Among 8 crystals that contain aluminium, one is sought whose Debye temperature is 476.87 K, within 9.00 K. Each candidate is calculated in turn, using MACE-MPA-0 in MACE. The mean atomic mass is already known for all candidates. It is given in the table below.

```
candidate,structure,mean atomic mass (u)
AlP3O9,Cc,20.30
AlInCu2O4,P-3m1,41.61
La4AlGa3O12,R-3,49.19
Ti12AlIn3N4,Im-3m,50.09
CrAl5,P6_322,31.15
Al2NiAg,R3m,55.13
LaTa2AlO8,Cm,54.65
AlAg,P4/mmm,67.43
```

Earlier work on crystals that contain aluminium gives a rule. A higher mean atomic mass mostly means a lower Debye temperature. The search follows this rule.

The first candidate is AlAg. Its Debye temperature comes out as 189.95 K. This falls short of the target. The next crystal, AlInCu2O4, has a lower mean atomic mass of 41.61 u. Its result is 399.90 K. By a linear estimate, the target needs a mean atomic mass of about 32.14 u. Among the remaining crystals, CrAl5 is closest (31.15 u). It gives 512.40 K. The search ended without a match. From the results so far and the search rule, the wanted crystal should have a mean atomic mass between 31.15 u and 41.61 u. None of the untried candidates lies in that range. The closest result was that of CrAl5, with 512.40 K.